Tuning the mean nearest-neighbour distance of AlInP2 (P3m1) by biaxial strain in the (0001) plane

We determine the biaxial strain in the (0001) plane for which the mean nearest-neighbour distance of AlInP2 (P3m1) comes to 2.406 Å, within 0.002 Å, by a sequence of calculations with MACE-MPA-0 in MACE. At settings other than -4.5, -3, -1.5 and 0 %, no runs could be done.

The first run, at 0 %, gives 2.430 Å. The current result is too high, and stretching a crystal usually moves its atoms apart. This fixes the side on which the next setting is chosen. At −3 % the calculation gives 2.406 Å. The deviation from the target is now within the tolerance, and the search is concluded.